At which biaxial strain in the (010) plane does the density of W3MoS8 (Imm2) come to 6.99 g/cm³, within 0.02 g/cm³? This question is addressed by PBE+D3(BJ) calculations performed with VASP 6.6.1. The settings considered here are limited to 0, +0.75, +1.5 and +2.25 %.

At 0 %, the first run returns 7.20 g/cm³. The result to date is too high. It is established that stretching a crystal usually lowers its density, so the search continues with +0.75 %, for which a value of 7.11 g/cm³ is obtained. The last two runs, joined by a straight line, indicate a setting of about +1.75 %. The nearest available choice is +1.5 %, returning 7.02 g/cm³. The direction of the last step was correct but its size too small. Continuing to +2.25 % gives 6.93 g/cm³. The target of 6.99 g/cm³ lies between the results for the adjacent settings +1.5 % and +2.25 %, yet neither falls within the tolerance. The closer of the two is +1.5 %, at 7.02 g/cm³, and linear interpolation places the target at approximately +1.75 %.

For reference, the complete set of runs is given below in order of execution.

```
strain (%),density (g/cm³)
0,7.20
0.75,7.11
1.5,7.02
2.25,6.93
```